### Which of the crystals that contain aluminium has the wanted effective hole mass?

Among 11 crystals that contain aluminium, we look for one with an effective hole mass of 1.08 mₑ, within 0.10 mₑ. The effective hole mass is calculated with RPBE using SIESTA 5.4.2, for one candidate after another. These calculations start from structures that had been relaxed with PBEsol, not with the method used for the values themselves. Each candidate's band gap has been calculated before, and the values are summarised below.

```
candidate     structure  band gap (eV)
Al3As2P           I-4m2           1.55
Al5SbP4             I-4           1.45
Sc2Al3In3O12         R3           3.27
Al5In2As7         I-4m2           1.39
BaTiAl2O6           R32           1.60
Al2SbAs            Ima2           0.67
ScAl2GaO6            Pm           3.53
Sc2AlN3            C2/c           0.55
AlIn2AsP2          P3m1           0.96
Al4Ga4Sb3As5         Pm           0.41
AlInAsP              Pm           1.38
```

Since earlier results for crystals that contain aluminium show that a larger band gap mostly goes with a larger effective hole mass, we can use the band gap to guide the choice. First we calculate AlInAsP and obtain 0.21 mₑ. Below the target: a larger band gap is needed, and Al3As2P, at 1.55 eV, gives 0.28 mₑ. As the value falls short of the target, a crystal with a larger band gap is chosen next. This is BaTiAl2O6, at 1.60 eV, and the result is 1.02 mₑ. That is close enough to 1.08 mₑ, and the search ends with this crystal.